I want to find the biaxial strain in the (001) plane at which SiGe5Sn2 (I-42m) has a strain normal to the plane of 1.32 %, within 0.20 %. For this I use GFN1-xTB in tblite. For this question I work with the settings -2, -1, +1 and +2 % only, because those are the ones at which a run can be done.

Starting at +1 %, I find -1.21 %. So far the result is too low, and I know that a crystal that is stretched in a plane usually gets thinner across it. That points me to -1 %. It gives 1.21 %. That meets the target 1.32 % within the tolerance, and I stop.